### Searching among crystals of space group Cm for a crystal with a set effective hole mass

The task is to find, among 11 crystals of space group Cm, one with an effective hole mass of 0.64 mₑ to within 0.02 mₑ. I run PBEsol in VASP for one candidate after another.

For each candidate, the minimum direct gap from earlier calculations is:

<table>
<tr><th>candidate</th><th>minimum direct gap (eV)</th></tr>
<tr><td>Zn5PbSe3S3</td><td>1.5</td></tr>
<tr><td>Mg3Cd4Te6Se</td><td>1.2</td></tr>
<tr><td>Cd4Se3S</td><td>0.6</td></tr>
<tr><td>ZnHgPb2S4</td><td>0.9</td></tr>
<tr><td>MgCd5TeSe5</td><td>0.6</td></tr>
<tr><td>Mg3Hg3Se2S4</td><td>0.6</td></tr>
<tr><td>Sc3GaInN5</td><td>1.4</td></tr>
<tr><td>Cd7HgTe8</td><td>0.5</td></tr>
<tr><td>Mg2ZnCdTe4</td><td>1.4</td></tr>
<tr><td>Al2Ga3InP6</td><td>1.3</td></tr>
<tr><td>MgPb3Se2S2</td><td>1.0</td></tr>
</table>

Among crystals of space group Cm, a larger minimum direct gap has mostly gone with a larger effective hole mass in earlier results, and this guides my choice.

First I calculate Cd7HgTe8 and get 0.13 mₑ. Since this falls short, the next candidate should have a larger minimum direct gap. I choose Al2Ga3InP6, at 1.3 eV, and get 0.32 mₑ. Too low, so I move to a larger minimum direct gap and pick Sc3GaInN5 (1.4 eV). The result is 0.48 mₑ. A linear estimate from the last two results gives a minimum direct gap of roughly 1.5 eV. The closest remaining candidate is Zn5PbSe3S3 (1.5 eV), which yields 0.64 mₑ. The result lies within the tolerance, so this crystal is the one sought.